This search asks at which biaxial strain in the (100) plane the in-plane stress of Sc2Ge2O7 (C2/m) reaches 2.203 GPa, within 0.300 GPa. r2SCAN calculations in the unnamed code answer it. For this question, the data set offers runs at -1.5, -0.75, +0.75 and +1.5 % and nowhere else.

The search begins at −1.5 %, which gives −3.048 GPa. So far the result is too low. Because more stretching needs more tensile stress, the next run uses −0.75 % and obtains −1.531 GPa. A linear estimate from the last two runs puts the target near +1.10 %. We run at +0.75 %, the closest setting available, and obtain 1.518 GPa. The result approaches the target but stops short, so we push on to +1.5 % and get 3.017 GPa. The search ends without a match. The target of 2.203 GPa lies between the results for the neighbouring settings +0.75 % and +1.5 %, yet both miss the tolerance. Of the two, +0.75 % comes closest with 1.518 GPa. Linear interpolation puts the target at roughly +1.09 %.